Matching a wanted maximum zone-centre phonon frequency without LO shift among crystals of three elements

This report tracks a search among 12 crystals of three elements for a maximum zone-centre phonon frequency without LO shift of 1144 cm⁻¹ within 20 cm⁻¹, using PBE in CP2K 2026.2, one candidate per run. The mean atomic mass is available for all candidates:

| candidate | mean atomic mass (u) |
|---|---|
| Ca4AlBi (P4mm) | 66 |
| Hg4Te3Se (R3m) | 158 |
| LaFe3Si2 (P6/mmm) | 60 |
| LiBiO3 (R-3c) | 53 |
| Al2InSb3 (I-4m2) | 89 |
| Ti2SiGe (C2/m) | 49 |
| Si2CO6 (C2) | 18 |
| Ta2WN3 (P-62m) | 98 |
| Al3RhN (Pm-3m) | 40 |
| AgBiO2 (C2/c) | 87 |
| TiTaSi2 (P-6m2) | 71 |
| Al2InBi3 (P3m1) | 133 |

The choice is guided by earlier results for crystals of three elements: there, a higher mean atomic mass mostly means a lower maximum zone-centre phonon frequency without LO shift.

The first calculation, for Ti2SiGe, gives 336 cm⁻¹. The result is below the target, so the next candidate has a lower mean atomic mass. Si2CO6, at 18 u, gives 1138 cm⁻¹. This is the crystal that was looked for, and the search ends.